The ionisation energy of MgSiO3 (C2/m) should come to 6.272 eV, within 0.002 eV. Calculations in SIESTA with LDA show at which thickness of a film with (001) faces this happens. These calculations use structures relaxed earlier with PBEsol. Runs are possible only at 5.5, 11, 16.5 and 22.1 Å.

The first run, at 11 Å, gives 6.324 eV. That is too high. One run does not show which way to go, so a second run follows at 16.5 Å. It gives 6.277 eV. The last step went the right way but not far enough, so the next run goes on to 22.1 Å. It gives 6.273 eV. This meets the target of 6.272 eV within the tolerance, and the search stops.